**Search for a target density among crystals of three elements**

Among 12 crystals of three elements, a crystal with a density within 0.20 g/cm³ of 5.19 g/cm³ is sought. Each candidate is calculated in turn with PBEsol, using Quantum ESPRESSO 7.5.

For all candidates, the mean atomic mass is known in advance:

```
candidate,structure,mean atomic mass (u)
InBSb2,P-4m2,92.3
Sc4AlN5,I4/mmm,27.7
Al3BN4,P6_3mc,18.5
CsNO3,R3m,39.0
MgZr2Ti,P4/mmm,63.7
YPb3S4,Pm-3m,104.8
Zr2PC,R-3m,56.4
La3GaIn4,I4/mcm,118.2
Pd2SiGe,Pmc2_1,78.4
Ga2InSb3,I-4m2,103.3
Ca3FeN3,P6_3/m,31.2
Hg3PbF8,Pm-3m,80.1
```

Earlier results for crystals of three elements show that those with a higher mean atomic mass mostly have a higher density. This trend guides the choice of candidates.

Starting with YPb3S4, the result is 7.10 g/cm³.

Being above the target, this calls for a lower mean atomic mass. Pd2SiGe, at 78.4 u, gives 8.56 g/cm³.

Against the rule of thumb, the value for Pd2SiGe departs from the target. The mean atomic mass is therefore only a partial guide, and the search continues. Being above the target, this calls for a lower mean atomic mass. Al3BN4, at 18.5 u, gives 3.32 g/cm³.

From a straight line through the two latest results, the target corresponds to a mean atomic mass of roughly 39.9 u. Among the remaining crystals, CsNO3 (39.0 u) is closest. Its result is 3.16 g/cm³.

The result for CsNO3 moved away from the target, against the rule of thumb, so the mean atomic mass is not all that counts. The search continues. Being below the target, this calls for a higher mean atomic mass. MgZr2Ti, at 63.7 u, gives 5.06 g/cm³.

This crystal satisfies the tolerance and is the one looked for, and the search concludes after five runs.